Effect of biaxial strain in the (111) plane on the density of Cu2AgSn (Heusler)

Calculations with PBE in VASP locate the biaxial strain in the (111) plane that brings the density of Cu2AgSn (Heusler) to 8.86 g/cm³, within 0.03 g/cm³. The runs are restricted to 0, +1.5, +3 and +4.5 %.

Run one, at 0 %, gives 9.03 g/cm³. The result is too high, and because stretching a crystal usually lowers its density, the correction points toward +3 %. The run there gives 8.68 g/cm³. A straight line through the last two runs reaches the target at about +1.5 %, and the nearest available setting, +1.5 %, gives 8.86 g/cm³. The target of 8.86 g/cm³ is thus met within the tolerance.

All runs are summarized below in the order in which they were carried out.

```
strain (%)  density (g/cm³)
0                      9.03
3                      8.68
1.5                    8.86
```